Our target is a lattice parameter b of 3.278 Å for HgMo4Pb (C2/m), within 0.004 Å, and the setting to vary is the pressure. Each run is a vdW-DF-C09 calculation in SIESTA 5.4.2. The calculations can only be run at a fixed set of settings, however: 0, 3, 6 and 12 GPa.

The first run, at 0 GPa, gives 3.313 Å. Because pressure usually shortens the lattice parameters, a value that is too high points towards 6 GPa. Running that setting yields 3.290 Å.

A straight line through the last two runs reaches the target at about 9.1 GPa. The nearest available setting is 12 GPa, which gives 3.271 Å. No setting meets the target of 3.278 Å. It lies between the values for the adjacent settings 6 GPa and 12 GPa, and both fall outside the tolerance. 12 GPa comes closest, with 3.271 Å. A simple linear interpolation puts the crossing point at around 9.8 GPa.